### Adjustment of biaxial strain in the (010) plane to reach a specified in-plane stress for SiGe11 (Cm)

This search addresses the biaxial strain in the (010) plane at which SiGe11 (Cm) attains an in-plane stress of 0.939 GPa (tolerance 0.200 GPa), using LAMMPS at the Tersoff level. Calculations were restricted to -1, -0.5, +0.5 and +1 %.

At −0.5 %, a value of −0.894 GPa is obtained. Because more stretching needs more tensile stress and the current value was too low, +1 % was chosen for the next run, giving 1.742 GPa. From a straight line through the two most recent results, the target is expected at about +0.54 %. At +0.5 %, the nearest available setting, 0.900 GPa is obtained. This result is within the tolerance, so the search was concluded.